# Finding the pressure that gives Cu6PtIr3 (P-6m2) a chosen volume per atom

The goal here is to find the pressure at which Cu6PtIr3 (P-6m2) has a volume per atom of 12.35 Å³, within 0.02 Å³. We answer this with LDA, using SIESTA. The runs can only be made at the following settings: 0, 2, 4, 6 and 8 GPa.

At 0 GPa, the first run gives a value of 12.53 Å³. At this point the value is too high. It is known that pressure lowers the volume per atom, so the search moves to 4 GPa. The result there is 12.34 Å³.

This meets the tolerance, and the search finishes. An interpolation between the runs places the exact value of 12.35 Å³ near 3.79 GPa.